At what strain along [001] under uniaxial stress is the mean nearest-neighbour distance of ZrHfO4 (P-4m2) equal to 2.0897 Å, within 0.0008 Å? We settle this with MACE-MPA-0+D3(BJ) calculations in MACE. Keep in mind that the runs are limited to -3, -2, -1 and 0 %.

At 0 %, the first result is 2.0739 Å. We started at the edge of the range and landed too low. From here the search can only go one way, so we try −1 %. This gives 2.0788 Å. Going by a straight line through the two latest runs, the target sits at about −3.2 %. We run at −3 % and obtain 2.0900 Å. This is within tolerance: 2.0900 Å at −3 %, found in three runs.